Search over share of Mo replaced by Re for a target formation energy in Mo4Se3S5 (Pm)

At which share of Mo replaced by Re does Mo4Se3S5 (Pm) reach a formation energy of -0.785 eV/atom, to within 0.030 eV/atom? This is settled by PBE+D3(BJ) calculations run in VASP 6.6.1. Of all possible settings, only 0, 25, 50, 75 and 100 % can be used in a run.

Starting point 25 % yields -0.725 eV/atom.
That is too high, and one run does not show which way to move, so a second run goes at 50 %. It gives -0.589 eV/atom.
Moving away from the target means going back. At 0 %, on the other side, the result is -0.878 eV/atom.
Between the neighbouring settings 0 % and 25 % the result passes -0.785 eV/atom, but neither run lands within tolerance. Best available is 25 % (-0.725 eV/atom). Interpolating linearly gives about 15 %.